CoCuSn2 (P-3m1): setting the volume per atom by biaxial strain in the (11-20) plane

The task is to find the biaxial strain in the (11-20) plane at which the volume per atom of CoCuSn2 (P-3m1) reaches 17.49 Å³, within 0.03 Å³. We answer this with optB86b-vdW calculations in VASP. The settings we are able to run are -2.4, -1.6, -0.8 and 0 %, and no others.

Starting at 0 %, we obtain 17.69 Å³. It helps to remember that stretching a crystal usually gives it more volume. Our value is too high, so -0.8 % is the next setting on the right side, and it gives 17.56 Å³. A straight line through the last two runs reaches the target at about -1.23 %. The nearest setting available is -1.6 %, which gives 17.43 Å³. No available setting hits the target. The settings -1.6 % and -0.8 % are neighbours, and 17.49 Å³ falls between their results without either coming close enough. The best we have is -1.6 %, which gives 17.43 Å³. Interpolating linearly between them, the target would be reached at about -1.23 %.

To keep track of what was done, the runs are summarised here in the order they were made.

```
strain (%)  volume per atom (Å³)
0                          17.69
-0.8                       17.56
-1.6                       17.43
```